The question is which biaxial strain in the (100) plane gives TaNbV2O10 (Pm) a minimum direct gap of 1.77 eV, to within 0.02 eV, and it is answered by PBEsol calculations in CP2K. Before these calculations, the structures were relaxed with r2SCAN, which is not the method used for the values themselves. Calculations are available only at -2.4, -1.2, 0, +1.2 and +2.4 %, so the answer has to be chosen from among these settings.

The search opens with a run at 0 %, which gives 1.89 eV. This is too high, and with a single run it is not clear which way to go, so a second run is made at +2.4 %. It gives 1.72 eV. The linear estimate from the last two runs is about +1.7 %, so the next run is at the nearest available setting, +1.2 %. It gives 1.76 eV. This meets the target of 1.77 eV: at +1.2 % the result is 1.76 eV, after three runs in all.